Target volume per atom of ZrHf3CN3 (R3m) and the corresponding strain along [0001] under uniaxial stress

The question is at which strain along [0001] under uniaxial stress the volume per atom of ZrHf3CN3 (R3m) comes to 12.00 Å³, within 0.01 Å³. It was answered by calculations with PBE using VASP. Results can be obtained at -1, -0.5, 0, +0.5 and +1 %, and at no other settings.

The search was begun at 0 %, where 12.03 Å³ was obtained. Because stretching a crystal usually gives it more volume, a value that is too high indicates on which side the next setting should lie. Accordingly, -0.5 % was tried, with a result of 12.00 Å³. This lies within the tolerance, and the search was ended after two runs.